### Target density of states near the Fermi level among crystals of space group P4mm

The density of states near the Fermi level was to come to 1.63 states/eV per atom, within 0.02 states/eV per atom, for one of 10 crystals of space group P4mm. The candidates were calculated singly with LDA in VASP. The structures used here came from an earlier relaxation with PBE. Each candidate's mean atomic mass, known beforehand, is given in the table below.

\begin{tabular}{lr}
\hline
candidate & mean atomic mass (u) \\
\hline
LaCeTa2Te2 & 149 \\
FeCoNiPd & 70 \\
MnFeCoPt & 91 \\
MnFeCoPd & 69 \\
LaCeTa2Se2 & 133 \\
LaCeTa2S2 & 118 \\
Co2Cu4PdPt & 84 \\
ScTaFeCo & 85 \\
NaSr2CBr & 58 \\
Co2Cu4PtRu & 84 \\
\hline
\end{tabular}

Previous results for crystals of space group P4mm indicated that the density of states near the Fermi level mostly rose with the mean atomic mass, those with a higher mean atomic mass having a higher density of states near the Fermi level. The search followed this.

For FeCoNiPd, the first candidate, the density of states near the Fermi level came out as 1.05 states/eV per atom.

The value was below the target. A higher mean atomic mass was needed, and LaCeTa2S2, at 118 u, gave 1.30 states/eV per atom.

This was too low, so a crystal with a higher mean atomic mass came next: LaCeTa2Te2, whose mean atomic mass was 149 u. It gave 1.63 states/eV per atom.

That result was within the tolerance, and the search among the crystals ended with this one.